### Searching crystals of space group P-4m2 for a target shear modulus

Search among 10 crystals of space group P-4m2 for a shear modulus of 30 GPa within 2 GPa, calculating one candidate at a time with PBE in GPAW 26.7.0.

The table gives the volume per atom of each candidate, taken from earlier calculations.

| candidate | volume per atom (Å³) |
|---|---|
| LiInTe2 | 33.66 |
| MoSiC2 | 11.87 |
| TaSiC2 | 12.55 |
| Zn2SeS | 21.81 |
| Si3Ge | 21.27 |
| NbSiC2 | 12.50 |
| Li2ZnCdAs2 | 19.40 |
| Cd2TeSe | 32.63 |
| AlInAs2 | 26.27 |
| Si2GeSn | 24.90 |

The choice is guided by earlier results for crystals of space group P-4m2: where the volume per atom is larger, the shear modulus is mostly lower.

Run 1 is Si3Ge, with shear modulus at 59 GPa. The result is too high, so LiInTe2 follows, its volume per atom larger at 33.66 Å³. Result 11 GPa. By a straight line through the last two points, the target lies near 28.76 Å³ in volume per atom. AlInAs2 (26.27 Å³) is nearest and gives 32 GPa. This is the crystal sought, found after three runs.